Which of 11 films that contain selenium has an ionisation energy of 4.77 eV, within 0.06 eV? To find out, the ionisation energy is calculated for one candidate at a time with TPSS in VASP. It should be kept in mind that the geometries come from a prior relaxation with r2SCAN. From earlier calculations, we know the band gap of each candidate. The values are collected in the table below.

```
candidate          crystal structure    film  band gap (eV)
Pb5Se2S3(010)                   Immm   6.1 Å          1.603
Cd2TeSe(110)                  Pmn2_1   8.0 Å          1.169
MgZn2Se3(010)                   Imm2  12.2 Å          2.219
GeSn2Te2Se(11-20)               P3m1   4.3 Å          1.004
Cd3SeS2(010)                    Imm2  12.6 Å          1.450
ZnSe(110)                zinc blende   6.0 Å          2.179
LaSeF(11-20)                P6_3/mmc   8.4 Å          2.155
CuBiSeO(100)                  P4/nmm   7.8 Å          0.547
Mg2SeS(100)                     Pmmn   7.5 Å          1.860
SnPbTeSe(11-20)                  R3m   8.8 Å          0.945
GaAgSe2(110)                   I-42d   8.4 Å          1.588
```

Earlier results for films that contain selenium show that those with a larger band gap mostly have a higher ionisation energy as well. This trend guides the choice of which candidate to try next.

For the first candidate, GaAgSe2(110), the ionisation energy is found to be 5.72 eV. Since the value lies above the target, we turn to a crystal with a smaller band gap, namely SnPbTeSe(11-20) with 0.945 eV, and obtain 4.52 eV. A linear estimate from the last two results places the target at a band gap of roughly 1.079 eV. Among those left, GeSn2Te2Se(11-20), with 1.004 eV, is nearest, and its result is 4.74 eV. Because this result meets the target of 4.77 eV within the tolerance, this crystal is the one the search was after.